For Al (hcp), the thickness of a film with (10-10) faces giving a surface energy of 1.45 J/m² within 0.01 J/m² is located with revPBE+D3(BJ) calculations in Quantum ESPRESSO 7.5. Calculations can be carried out only at 4.9, 7.4, 9.8 and 12.3 Å.

The first run, at 9.8 Å, gives 1.48 J/m². Too high. A second run at 12.3 Å is needed to establish the direction and gives 1.49 J/m².

This moved away from the target, so the next run is made at 7.4 Å on the other side, yielding 1.45 J/m². Since the target is reached within the tolerance, the search is complete.